A search through crystals that contain oxygen for a given band gap

One of 14 crystals that contain oxygen is wanted with a band gap of 2.00 eV, within 0.10 eV. Candidates are calculated one at a time with PBEsol, using the unnamed plane-wave code. What earlier calculations tell us about the formation energy of the candidates is summarised in this table.

| candidate | structure | formation energy (eV/atom) |
|---|---|---|
| SrRuO3 | Cmcm | -1.847 |
| TaNbO5 | P1 | -2.755 |
| NbV2WO8 | Imm2 | -2.387 |
| BaCaSO | Cmcm | -2.327 |
| La3YO6 | P3m1 | -3.480 |
| Sr3GeO | Pm-3m | -1.467 |
| AgAu3O2 | R-3m | 0.037 |
| Ba2In2O5 | Ima2 | -2.133 |
| GaInO3 | P6_3/mmc | -1.793 |
| MgCuO2 | Amm2 | -1.605 |
| CaMgO2 | Pmn2_1 | -2.761 |
| Ca3GaO | Pm-3m | -1.422 |
| W3GeSn2O15 | Cm | -1.849 |
| Zr2SiSnO8 | P-1 | -2.748 |

In earlier calculations on crystals that contain oxygen, a higher formation energy has mostly been accompanied by a smaller band gap, which gives the search a sensible direction.

To start with, Zr2SiSnO8 is calculated and gives 2.72 eV. Being too high, the result points towards a higher formation energy, so BaCaSO is tried next. Its formation energy is -2.327 eV/atom, and it yields 2.04 eV. This result is close enough to the target of 2.00 eV, which makes this crystal the one sought.